**Target maximum gap near the Fermi level across point defects in crystals that contain mercury**

Target: a maximum gap near the Fermi level of 2.0 eV, within 0.1 eV. Candidates: 13 point defects in crystals that contain mercury. Method: PBE in Quantum ESPRESSO, one candidate per run.

Earlier calculations give the distance to the site's neighbours of each candidate:

| candidate | crystal structure | defect | mean distance to neighbours (Å) |
|---|---|---|---|
| Na2HgO2 | I4/mmm | Cd-doped, cell of 25 atoms | 2.360 |
| CuAgHgI4 | P222 | In-doped, cell of 28 atoms | 3.006 |
| CsHgF3 | cubic perovskite | La-doped, cell of 35 atoms | 2.317 |
| HgCdSe2 | P-4m2 | Sb-doped, +0.5% biaxial strain in the (001) plane, cell of 32 atoms | 2.809 |
| MgHgSe2 | R3m | 7.14% As | 2.583 |
| Hg3SeSBr2 | C2 | 8.33% Al | 2.316 |
| ZnCdHgS3 | P3m1 | Mn-doped, +2% biaxial strain in the (0001) plane, cell of 24 atoms | 2.479 |
| ZnHg2Te3 | C2 | In-doped, cell of 24 atoms | 2.901 |
| MgHgF4 | Cmmm | S-doped, −0.8% biaxial strain in the (100) plane, cell of 24 atoms | 2.344 |
| Hg6Si2O7 | – | 16.7% Zn, sheet | 1.881 |
| Al2HgS4 | spinel | 25% Co | 2.332 |
| Zn2HgS3 | P6_3mc | In-doped, cell of 36 atoms | 2.517 |
| Zn3HgSeS3 | P3m1 | Li-doped, cell of 32 atoms | 2.436 |

In earlier results for point defects in crystals that contain mercury, those with a larger distance to the site's neighbours mostly have a smaller maximum gap near the Fermi level. The choice of candidate follows this trend. First calculated is In-doped ZnHg2Te3: 0.2 eV. Too low, so the search moves to a smaller distance to the site's neighbours and takes Hg6Si2O7 with 16.7% Zn (1.881 Å), which yields 2.0 eV. This is the crystal the search was looking for.